### Finding the shear strain between [100] and [001] that gives SiGe5N8 (I-4) a chosen band gap

The question now is at which shear strain between [100] and [001] the band gap of SiGe5N8 (I-4) reaches 1.92 eV, to within 0.02 eV. I answer it with vdW-DF-cx calculations in SIESTA. The geometries used here come from an earlier relaxation with PBE, which is a different method. Keep in mind that the only settings I am able to compute are 0, +2.25, +4.5 and +6.75 %.

At 0 % I obtain 2.00 eV.

My first run used a setting at one end of the range, and the value came out too high. That leaves settings on one side only, so I try +2.25 % next, which gives 1.92 eV.

This is close enough to the target of 1.92 eV, and the search ends after two runs.